# Biaxial strain in the (110) plane as a control parameter for the volume per atom of TiN (rock salt)

The aim was to identify the biaxial strain in the (110) plane at which TiN (rock salt) has a volume per atom of 9.922 Å³, within 0.030 Å³. To this end, MACE-MPA-0 calculations were carried out with MACE. Only the settings -1.5, 0, +1.5 and +3 % could be sampled in the calculations.

At 0 %, a value of 9.527 Å³ was obtained. The value obtained so far was too low. Since stretching a crystal usually gives it more volume, the search moved to +3 %, which gave 9.927 Å³. The target of 9.922 Å³ is thus met within the tolerance, and the search was concluded after two runs.